## Search over biaxial strain in the (001) plane for a target mean nearest-neighbour distance of Cu2AgAu (Pmm2)

At which biaxial strain in the (001) plane does the mean nearest-neighbour distance of Cu2AgAu (Pmm2) reach 2.711 Å, within 0.001 Å? PET-MAD-S 1.6 calculations in UPET answer this. The available settings are -1, -0.5, 0, +0.5 and +1 %, and no others.

The first run, at 0 %, gives 2.706 Å. The current result is too low. Because stretching a crystal usually moves its atoms apart, the step goes to +0.5 %. It gives 2.713 Å. Result: no suitable setting. The target 2.711 Å falls between the results of the adjacent settings 0 % and +0.5 %, both outside the tolerance. Best is +0.5 %, with 2.713 Å, and a linear estimate gives about +0.36 %.